**Which biaxial strain in the (110) plane gives Ca2OsH6 (Fm-3m) the density we want?**

I want the density of Ca2OsH6 (Fm-3m) to come to 4.862 g/cm³, within 0.010 g/cm³, and I search for the biaxial strain in the (110) plane that achieves this with PBE calculations in SIESTA 5.4.2. I can only run the calculations at -1, 0, +1 and +2 %, so the answer must be picked from these settings.

At 0 %, the first result is 4.796 g/cm³.

The value so far is too low. Since stretching a crystal usually lowers its density, I know which side to search on, and I try -1 % next. It gives 4.866 g/cm³. This meets the target of 4.862 g/cm³ within the tolerance, and the search stops.